Goal: find the biaxial strain in the (001) plane that brings the volume per atom of Y2C3N6 (C2/m) to 13.24 Å³ within 0.05 Å³, using HSE06 calculations in the unnamed plane-wave code. Runs are available only at -2.4, -1.2, 0, +1.2 and +2.4 %.

My first setting was 0 %, which gives 12.75 Å³. The value so far is too low. Since stretching a crystal usually gives it more volume, I moved to +1.2 %, which gave 13.00 Å³. The straight line through the last two results meets the target at about +2.4 %. At +2.4 %, the closest setting, the result is 13.26 Å³. That meets the target within tolerance. I ended the search after three runs.

For reference, I have collected all runs in the table that follows, in the order in which they were made.

| strain (%) | volume per atom (Å³) |
|---|---|
| 0 | 12.75 |
| 1.2 | 13.00 |
| 2.4 | 13.26 |